This search looks among 11 crystals that contain gallium for a band gap of 2.472 eV within 0.100 eV. Each candidate is calculated in turn with PBE0 in VASP. The crystal structures used here had been relaxed beforehand with PBEsol. Known values of mean atomic mass for the candidates are collected below.

```
candidate       structure  mean atomic mass (u)
Ga7SbAs2P4             Cm                  63.1
Al2GaB5N8              Pm                  18.1
Sc2AlGa3N6           P3m1                  34.2
ScAlGaN3             P3m1                  30.6
AlGaInB5N8             Pm                  23.6
GaTlCu2S4             I-4                  66.2
Ga6As3PN2              P1                  58.5
AlGaCu2O4            P312                  36.0
ScAlGaN3               Cm                  30.6
GaP           zinc blende                  50.3
AlGaIn2As2P2           Cm                  67.3
```

For crystals that contain gallium, earlier results indicate that band gap mostly falls where mean atomic mass is higher. The search uses this to pick candidates.

For the first candidate, Ga7SbAs2P4, the band gap comes out at 2.178 eV. The value lies below the target. A candidate with a lower mean atomic mass is needed. Ga6As3PN2, at 58.5 u, gives 2.542 eV. With this result the crystal that was looked for has been found.